Biaxial strain in the (001) plane required for a target volume per atom in SiSn3C4 (P-43m)

This memo describes a search for the biaxial strain in the (001) plane at which SiSn3C4 (P-43m) has a volume per atom of 13.95 Å³, within 0.03 Å³. Each run is a calculation with LDA in the unnamed plane-wave code. Only the settings -1.6, -0.8, 0, +0.8 and +1.6 % can be used for the calculations.

The first run, at 0 %, gives 14.02 Å³. With the result too high, the choice of the next setting follows from the fact that stretching a crystal usually gives it more volume. Running −0.8 % gives 13.89 Å³. Between −0.8 % and 0 %, two adjacent settings, the result passes through 13.95 Å³, yet neither setting lands within the tolerance. The closest result is 13.89 Å³, from −0.8 %. A linear estimate places 13.95 Å³ at roughly −0.43 %.